The share of Rb replaced by K at which Rb2Pd3Te4 (Fddd) reaches the wanted band gap

The question was which share of Rb replaced by K brings the band gap of Rb2Pd3Te4 (Fddd) to 0.361 eV, give or take 0.008 eV. I answered it with WC runs in SIESTA. Before these runs, the structures were relaxed with a different method, PBE. We can only run it at 0, 25, 50, 75 and 100 %.

The first run, at 100 %, gave 0.320 eV.

The first run used a setting at one end of the range, and its value was too low. So only settings on one side are left. Next I tried 75 %. It gives 0.356 eV.

This lies within the tolerance of the target. The search took two runs.